The aim was a density of 16.224 g/cm³ for Fe7NiPt8 (Cmmm), within 0.030 g/cm³, by varying the biaxial strain in the (001) plane. Calculations used PBEsol in VASP. Only -3, -2, -1 and 0 % are available as settings for the runs.

At 0 %, the result is 15.651 g/cm³. The current result is too low. Because stretching a crystal usually lowers its density, the search moved to −1 %, which gave 15.866 g/cm³.

A straight line through the last two runs reaches the target at about −2.7 %. The nearest available setting is −3 %, which gives 16.234 g/cm³. This is within the tolerance, and the search ends.

We list the runs in the table below. They appear in the order in which they were made.

| strain (%) | density (g/cm³) |
|---|---|
| 0 | 15.651 |
| −1 | 15.866 |
| −3 | 16.234 |